Target: a volume per atom of 9.438 Å³ for Mg5ZnO6 (C2/m), within 0.030 Å³. Parameter: biaxial strain in the (001) plane. Method: rigid-ion Morse in LAMMPS 22 Jul 2025. Runs are limited to -2.4, -1.2, 0, +1.2 and +2.4 %.

At −1.2 %, the calculated value is 9.304 Å³. The last value is too low. Because stretching a crystal usually gives it more volume, the search moves to +1.2 %. The result there is 9.598 Å³. A straight line through the last two points meets the target at about −0.1 %, so the next run is at 0 %, the nearest available setting. It gives 9.447 Å³. The result is within the tolerance, so no further runs are needed. Total: three runs.